The question here is which of 10 crystals that contain lithium reaches a minimum direct gap of 0.79 eV, give or take 0.10 eV. We calculated the minimum direct gap one candidate at a time, using WC in GPAW 26.7.0. All crystal structures come from an earlier relaxation with PBEsol. Here is the mean atomic mass of each candidate, which is known before the search starts.

```
candidate      structure  mean atomic mass (u)
Li3VO4             I-42m                  17.0
NaLiLa2Ti4O12         P1                  34.6
Li2TaNbO6             C2                  38.4
Li4ZrO4             Cmcm                  20.3
LiIn2AgSe4           I-4                  82.5
Li2TiWO6            P4/m                  34.2
NaLiLa2Sn4O12         Pm                  48.7
LiIn2AgS4            I-4                  59.1
LiTa2AgO6             R3                  57.3
LiIn2AgTe4           I-4                 106.9
```

To pick candidates, we used a trend from earlier results for crystals that contain lithium. There, a higher mean atomic mass mostly comes with a smaller minimum direct gap. For Li2TaNbO6, our first candidate, we get a minimum direct gap of 3.83 eV. The result is too high. LiIn2AgTe4, with a mean atomic mass of 106.9 u, is a candidate with a higher mean atomic mass, and it gives 0.79 eV. This meets the target: LiIn2AgTe4 gives 0.79 eV, which is close enough to 0.79 eV. We needed two runs in total.